The task is to find the strain along [100] under uniaxial stress at which Ag4SiGeS6 (P1) has a minimum direct gap of 1.698 eV, within 0.010 eV. Calculations with mBJ, run in VASP, provide the answer. Before these calculations, the crystal structures were relaxed with r2SCAN. The available runs cover -2, -1, 0, +1 and +2 % and nothing in between.

We start at +2 % and obtain 1.630 eV. With the first run at an extreme setting already falling short, the search can move in one direction only. It continues with 0 % and obtains 1.766 eV.

The last two results, joined by a straight line, suggest about +1.0 %. At +1 %, the nearest setting on offer, the value is 1.701 eV. The value meets the target of 1.698 eV within the tolerance. The search is complete after three runs.

Here are all the runs from this search, in the order they were carried out.

| strain (%) | minimum direct gap (eV) |
|---|---|
| 2 | 1.630 |
| 0 | 1.766 |
| 1 | 1.701 |